### Biaxial strain in the (0001) plane as a control on the volume per atom of CrTe (NiAs type)

We ask at which biaxial strain in the (0001) plane the volume per atom of CrTe (NiAs type) reaches 22.67 Å³, within 0.02 Å³, and answer this with PBE calculations in Quantum ESPRESSO. It should be kept in mind that the calculations were restricted to -1, 0, +1 and +2 %.

We begin at 0 %, where the calculation yields 22.34 Å³.
The current value is too low, and the physics offers a clear guide here: stretching a crystal usually gives it more volume. Following this, the search turns to +1 %, where the value is 22.51 Å³.
A straight line through the last two runs reaches the target at about +1.9 %. The nearest available setting is +2 %, which gives 22.68 Å³.
That result is close enough to the target, so no further runs are needed. In total the search took three runs.

The runs discussed so far are gathered below, arranged in the sequence in which they were performed.

\begin{tabular}{lr}
\hline
strain (\%) & volume per atom (Å³) \\
\hline
0 & 22.34 \\
1 & 22.51 \\
2 & 22.68 \\
\hline
\end{tabular}